Calculations with rev-vdW-DF2 in VASP were used to find the biaxial strain in the (0001) plane that brings the minimum direct gap of Sc2Ge2Te5 (P-3m1) to 0.71 eV within 0.01 eV. Within this data set, the setting takes the values 0, +1.5, +3 and +4.5 % only.

The search starts at +4.5 %, with a result of 0.57 eV.

An end setting was used first and its value is too low. Only one side is left to search, and +3 % comes next, with 0.70 eV. With this result inside the tolerance, the search is complete. It required two runs.